### Ga2SbAs (P3m1): finding the biaxial strain in the (0001) plane that gives the wanted density

For Ga2SbAs (P3m1), which biaxial strain in the (0001) plane gives a density of 5.29 g/cm³? A result within 0.01 g/cm³ counts. We find out with PET-OMAD-S in UPET 0.3.1. Pick from 0, +1, +2 and +3 %. Those are the only settings we can run.

We start at 0 %. The result is 5.46 g/cm³.

The last value was too high. Since stretching a crystal usually lowers its density, the right move is toward +2 %. The result there is 5.29 g/cm³. The search ends here, after two runs, since this result meets the target within the tolerance.